**Finding the biaxial strain in the (10-10) plane that gives ScInS2 (P6_3/mmc) the wanted strain normal to the plane**

The question here is at which biaxial strain in the (10-10) plane the strain normal to the plane of ScInS2 (P6_3/mmc) reaches 0.3 %, within 0.1 %. We answer it with HSE06 calculations in the unnamed plane-wave code. Runs can only be done at the following settings: -1, -0.5, +0.5 and +1 %.

The first result, at -1 %, is 0.6 %. The value so far is too high. Since a crystal that is stretched in a plane usually gets thinner across it, the next setting to try is +0.5 %, and it gives -0.3 %. From a straight line through the last two points, the target should be at roughly -0.50 %. At -0.5 %, the nearest setting, we get 0.3 %. This is close enough to the target of 0.3 %, which ends the search after three runs.